# Which biaxial strain in its plane brings GeSe (single layer) to the desired electron affinity

I looked for the biaxial strain in its plane at which GeSe (single layer) has an electron affinity of 3.30 eV, allowing 0.01 eV either way, using HSE06 in VASP. All structures had first been relaxed with PBEsol, and the calculations were made on those. Only the settings -3, -1.5, 0, +1.5 and +3 % can be run, and no values in between.

At 0 %, the first calculation gave 3.18 eV.

This value is too low. As one run does not show which way to go, I tried +1.5 % next, which gave 3.30 eV. As this is within the tolerance, no further runs were needed. The search took two runs in total.